Among 14 crystals of space group C2/m, I search for a bulk modulus of 122.2 GPa within 9.0 GPa, using PET-OMat-S in UPET for one candidate after another.

The table gives the mean nearest-neighbour distance of each candidate, taken from earlier calculations.

```
candidate	mean nearest-neighbour distance (Å)
CoCu4	2.515
InCo2CuO4	1.960
Sn4TeSe2S	3.009
Al2GaIn3N6	2.157
Sc7AlN8	2.207
NbAs2	2.646
MnCdS2	2.646
Ta3NbN4	2.214
Co2Ni3Si10	2.317
FeCo2Pt	2.492
FeMoB8	1.818
Sn5Te4Se	3.125
MgAs2O6	1.747
Ta3V2CrC6	2.142
```

In earlier results for crystals of space group C2/m, the bulk modulus mostly falls as the mean nearest-neighbour distance rises, so a larger mean nearest-neighbour distance points to a lower bulk modulus. I picked candidates on that basis.

Starting with Ta3NbN4, I obtain a bulk modulus of 344.2 GPa. Since the value is above the target, I choose Sn4TeSe2S, whose mean nearest-neighbour distance is larger at 3.009 Å. Its result is 45.7 GPa. That is too low, so I take a crystal with a smaller mean nearest-neighbour distance next: MnCdS2, with 2.646 Å. It gives 73.3 GPa. Since the value is below the target, I choose FeCo2Pt, whose mean nearest-neighbour distance is smaller at 2.492 Å. Its result is 123.6 GPa. It matches the target of 122.2 GPa, so the search ends with this crystal.